We are looking among 12 films with (001) faces that contain germanium for one with a surface energy of 1.9 J/m², give or take 0.1 J/m². Each candidate is calculated separately with PBE in VASP.

Here is the mean nearest-neighbour distance of each candidate, as found in earlier calculations.

| candidate | crystal structure | film | mean nearest-neighbour distance (Å) |
|---|---|---|---|
| NiRuSiGe(001) | P2_1 | 9.5 Å | 2.37 |
| MnGe(001) | P2_13 | 4.8 Å | 2.47 |
| TiTa2Si4Ge2(001) | C222 | 13.4 Å | 2.59 |
| CoNiSiGe(001) | P2_1/m | 17.8 Å | 2.30 |
| Ni2SiGe(001) | P2_1 | 9.4 Å | 2.31 |
| WSiGe(001) | Cmcm | 9.3 Å | 2.56 |
| Ga2Ge2O7(001) | C2/c | 13.9 Å | 1.78 |
| NbIrGe(001) | Pnma | 3.7 Å | 2.57 |
| GeO2(001) | P4_2/mnm | 4.4 Å | 1.80 |
| Ta3Si5Ge(001) | C2 | 19.9 Å | 2.57 |
| Ru2SiGe(001) | P2_1 | 14.5 Å | 2.42 |
| TiSiGe(001) | C2/c | 8.7 Å | 2.53 |

We can use what is known for films with (001) faces that contain germanium. In earlier results, those with a larger mean nearest-neighbour distance mostly had a higher surface energy, so that is how we pick.

Starting with NiRuSiGe(001), we get 1.5 J/m². Too low, which points to a larger mean nearest-neighbour distance. NbIrGe(001), at 2.57 Å, gives 1.9 J/m². So this crystal is the one we were looking for.